This record follows a search through 13 crystals that contain nitrogen for an effective hole mass of 0.527 mₑ, within 0.050 mₑ. Each candidate is calculated in turn with PBE, using CP2K. For each candidate, the minimum direct gap from earlier calculations is as follows.

```
candidate	structure	minimum direct gap (eV)
YAlN2	I4_1/amd	1.12
TaNO	P2_1/c	2.20
Y2ScAl2N5	R3m	2.50
YAl2InN4	P2/m	1.22
Y2ScInN4	R-3m	1.52
Sc6AlInN8	Pmmm	0.52
Ge3Sn3N8	Imm2	0.30
Sc2Al3BN6	P3m1	2.49
Y2ScGaN4	R-3m	1.45
YSc2InN4	P4mm	0.44
ScAl2Ga2N5	R3m	2.41
Si3N4	P6_3/m	4.38
Ti5SiN8	I-4	1.25
```

In earlier results for crystals that contain nitrogen, the effective hole mass was mostly larger when the minimum direct gap was larger. The next candidate is chosen with this in mind.

First we calculate Sc2Al3BN6, which gives 1.560 mₑ. The value is too high, which points to a smaller minimum direct gap. The next choice, Sc6AlInN8 at 0.52 eV, yields 0.370 mₑ. Since the value falls short of the target, YAlN2 was taken next because of its larger minimum direct gap of 1.12 eV. The result is 0.421 mₑ. Drawing a straight line through the last two results, we expect the target near a minimum direct gap of 2.37 eV. ScAl2Ga2N5, with 2.41 eV, is the nearest remaining candidate and gives 0.696 mₑ. A linear estimate from the last two results points to a minimum direct gap of about 1.62 eV. The closest candidate left is Y2ScInN4, at 1.52 eV. It gives 0.552 mₑ. So this is the crystal that was looked for, and no further candidates need to be checked.